We want the biaxial strain in the (001) plane at which InCuSe2 (P-4m2) has a mean nearest-neighbour distance of 2.467 Å, within 0.001 Å. To find it, runs are made with rSCAN in GPAW 26.7.0. A run may be requested at -2, -1, 0, +1 and +2 %, but not at any other setting.

We begin at 0 %, which gives 2.473 Å. The value so far is too high. Since stretching a crystal usually moves its atoms apart, the next setting to try is -2 %, which gives 2.461 Å. The last two points, joined by a straight line, reach the target at about -1.0 %. The closest available setting, -1 %, gives 2.467 Å. The result falls within the tolerance, so no further runs are needed. In all, three runs were made.